Matching a target band gap in WMo3O12 (Pm) by varying the strain along [100] under uniaxial stress

For WMo3O12 (Pm), the aim is a band gap of 1.674 eV within 0.030 eV. The strain along [100] under uniaxial stress is varied, and each setting is calculated with rVV10 in the unnamed code. The calculations are restricted to the following settings: -1.5, -0.75, 0, +0.75 and +1.5 %.

A first calculation at 0 % gives a value of 1.444 eV. That result is too low. To see which direction raises it, a second run is made at -0.75 %, giving 1.292 eV. Since the step increased the distance to the target, the next setting is +1.5 %, on the other side. It gives 1.723 eV. The target is enclosed by the runs at 0 % and +1.5 %. A run at +0.75 %, between these two, yields 1.588 eV. Between +0.75 % and +1.5 % the result passes the target of 1.674 eV, but neither of these neighbouring settings lands within the tolerance. The best available result is 1.723 eV, from +1.5 %. Linear interpolation places the target at roughly +1.23 %.